Using LDA in CP2K 2026.2, I calculate the Debye temperature of one candidate at a time until one of 12 crystals of space group P3m1 reaches 448 K, within 10 K.

For each candidate, the mean nearest-neighbour distance is known from earlier calculations and is given here.

| candidate | mean nearest-neighbour distance (Å) |
|---|---|
| Al3SbAs2 | 2.470 |
| AlGa2As3 | 2.433 |
| Cd2HgTe3 | 2.794 |
| Al3Sb2As | 2.539 |
| Al2GaBiAs2 | 2.481 |
| Si5C | 2.105 |
| Al2AsP | 2.377 |
| Zn2TeSe | 2.471 |
| Cd2HgSeS2 | 2.532 |
| GaAlAs2 | 2.433 |
| ZnCdTe2 | 2.661 |
| Cd2HgS3 | 2.514 |

I choose the next candidate using a trend from earlier results: in crystals of space group P3m1, a larger mean nearest-neighbour distance mostly comes with a lower Debye temperature. I begin the search with Zn2TeSe and obtain a Debye temperature of 252 K. Too low, so the next candidate should have a smaller mean nearest-neighbour distance. I pick Si5C, with 2.105 Å, which gives 648 K. To bring the value down, I go to a crystal with a larger mean nearest-neighbour distance: Al2AsP (2.377 Å). It gives 450 K. This crystal meets the requirement, so no further candidates need to be checked.